## A crystal with a chosen net spin moment per atom among films with (100) faces

Aim: find which of 11 films with (100) faces has a net spin moment per atom of 0.32 μB, within 0.05 μB. The net spin moment per atom is calculated with r2SCAN+rVV10 in the unnamed plane-wave code, one candidate at a time. Before these calculations, the structures had been relaxed with PBEsol.

The candidates and their density of states near the Fermi level, as known from earlier calculations, are as follows.

| candidate | crystal structure | film | DOS within 0.2 eV of the Fermi level (states/eV per atom) |
|---|---|---|---|
| FeMoSi2(100) | P2_1 | 13.9 Å | 0.6 |
| VO2(100) | P4_2/mnm | 9.1 Å | 0.3 |
| TiNbO4(100) | I-4m2 | 5.9 Å | 0.2 |
| Co4Pd2Pt(100) | – | 10 Å, Pt at the surface | 0.8 |
| CoNiRu(100) | P2_1/m | 8.7 Å | 1.1 |
| Co4Pd3(100) | – | 10 Å, Pd at the surface | 0.8 |
| CaCo2P2(100) | I4/mmm | 7.6 Å | 0.5 |
| MgMnGe(100) | P4/nmm | 9.6 Å | 0.5 |
| LaMnAs(100) | P4/nmm | 8.0 Å | 0.8 |
| LaFeSi(100) | P4/nmm | 6.1 Å | 0.5 |
| ThFe2SiC(100) | Cmcm | 5.8 Å | 0.7 |

Guide for the search: in earlier results for films with (100) faces, the net spin moment per atom is mostly larger where the density of states near the Fermi level is higher.

The search starts with LaMnAs(100). Result: 0.77 μB.

The result is too high. Next is a crystal with a lower density of states near the Fermi level: MgMnGe(100), with 0.5 states/eV per atom. It gives 1.06 μB.

The result for MgMnGe(100) moved away from the target. This goes against the rule of thumb. So the density of states near the Fermi level is not all that counts. The search goes on. Since the value is above the target, a crystal with a lower density of states near the Fermi level is chosen next. This is TiNbO4(100), at 0.2 states/eV per atom, and it gives 0.04 μB.

A straight line through the last two results puts the target at a density of states near the Fermi level of about 0.3 states/eV per atom. Closest among those left is VO2(100) (0.3 states/eV per atom), which gives 0.33 μB.

The result is within the tolerance. This crystal is the answer. The search took four runs.